We want to find the biaxial strain in the (0001) plane at which Sc2Ni2SnS (R3m) has a strain normal to the plane of -1.2 %, give or take 0.1 %. To find it, we run PBEsol in VASP 6.6.1. The set of possible runs is limited to -2, -1, +1 and +2 %.

At -2 %, the first calculation comes out at 1.4 %. The current value is too high. It is known that a crystal that is stretched in a plane usually gets thinner across it. Following that, the next setting is -1 %, with a result of 0.7 %. A straight line through the last two results hits the target at roughly +1.7 %. The nearest setting to that is +2 %, which gives -1.2 %. So the result falls within the tolerance, and the search is finished after three runs.